Screening films with (11-20) faces for a chosen ionisation energy

Which of 14 films with (11-20) faces has an ionisation energy of 5.529 eV, within 0.070 eV? The ionisation energy is calculated with PBEsol in GPAW, one candidate at a time. The table lists the band gap of each candidate from earlier calculations.

```
candidate         crystal structure             film  band gap (eV)
MgZnSeS(11-20)                 P3m1            6.0 Å          2.712
CsRbSnF6(11-20)                P3m1            6.2 Å          5.436
KNaF2(11-20)                   R-3m            8.7 Å          4.842
CaLiGaAs2(11-20)               P3m1            4.2 Å          1.400
LiScS2(11-20)                 P-6m2            4.3 Å          1.918
GaIn2As3(11-20)                P3m1            6.3 Å          0.319
GeSn2C(11-20)                   R3m            5.8 Å          0.173
CdHgS2(11-20)                  P3m1            4.1 Å          1.886
InAlSb2(11-20)                 P3m1           11.2 Å          0.845
MnZnS2(11-20)                  P3m1            5.8 Å          0.385
GaCuTeS(11-20)                  R3m            4.0 Å          1.701
Si3Sn(11-20)                    R3m  8.1 Å, H-capped          1.078
KScO2(11-20)                   R-3m            8.0 Å          2.555
MgHgTeSe(11-20)                P3m1            8.9 Å          1.319
```

Earlier results for films with (11-20) faces show that those with a larger band gap mostly have a higher ionisation energy. This guides the choice.

For GeSn2C(11-20), the first candidate, the ionisation energy is 4.389 eV. Too low. Moving to a larger band gap, the next candidate is LiScS2(11-20) (1.918 eV), which yields 5.508 eV. Being close enough to 5.529 eV, this crystal ends the search.